Adjusting pressure to reach a target band gap in MgS (rock salt)

The aim is to find the pressure at which the band gap of MgS (rock salt) reaches 5.106 eV, within 0.010 eV, using r2SCAN0 calculations in the unnamed code. These results rest on structures relaxed earlier with PBE. The available settings are 0, 2.5, 5 and 10 GPa, and runs at settings in between are not possible.

At 0 GPa, the first result is 4.958 eV. Too low at the extreme setting means the remaining settings are all on one side. The next run uses 2.5 GPa and returns 5.036 eV.

Next, 5 GPa is chosen as the setting nearest to 4.7 GPa, where a straight line through the last two runs meets the target. It gives 5.103 eV. That is close enough to 5.106 eV, and the search stops after three runs.